## Searching selenium vacancies in crystals that contain sulfur for a chosen defect formation energy

We have 13 selenium vacancies in crystals that contain sulfur. We want one whose defect formation energy is 2.8 eV, give or take 0.1 eV. Candidates are calculated one by one with r2SCAN+D3(BJ) in VASP. We start from known values. Earlier calculations give the maximum shift of a host atom listed here for each candidate.

| candidate | crystal structure | defect | max. shift of a host atom (Å) |
|---|---|---|---|
| W2SeS3 | P-3m1 | Se vacancy, cell of 35 atoms | 0.1 |
| GeSnSe2S2 | C2/m | Se vacancy, cell of 35 atoms | 0.3 |
| HfSnSe3S | P3m1 | Se vacancy (site 2 of 3), cell of 23 atoms | 0.6 |
| Mo2TeSeS2 | P3m1 | Se vacancy, cell of 23 atoms | 0.0 |
| TaWSeS3 | P3m1 | Se vacancy, cell of 23 atoms | 0.1 |
| TaWSe3S | P3m1 | Se vacancy (site 2 of 3), cell of 23 atoms | 0.1 |
| TaMoSe2S2 | R3m | Se vacancy (next to 3 Ta), cell of 23 atoms | 0.4 |
| TiSnSe2S2 | P3m1 | Se vacancy (next to 3 Ti), cell of 23 atoms | 0.3 |
| Bi3Sb3Se4S2 | P3m1 | Se vacancy (site 1 of 4), cell of 35 atoms | 0.4 |
| Hf2Sn2Se5S3 | Pm | Se vacancy (site 4 of 5), cell of 23 atoms | 0.4 |
| Sb8Se5S7 | Pm | Se vacancy (site 3 of 5), cell of 39 atoms | 0.8 |
| W4Se3S5 | Cm | Se vacancy (site 2 of 3), cell of 23 atoms | 0.1 |
| TaWSe2S2 | P-6m2 | Se vacancy, cell of 23 atoms | 0.1 |

We use a rule from earlier results for selenium vacancies in crystals that contain sulfur. A larger maximum shift of a host atom usually comes with a lower defect formation energy. This guides the choice.

Start with the Se vacancy in Bi3Sb3Se4S2. The calculated defect formation energy is 1.5 eV.

This is below the target. Next comes the Se vacancy in W2SeS3, whose maximum shift of a host atom is smaller: 0.1 Å. It gives 2.8 eV.

This is the crystal we were looking for.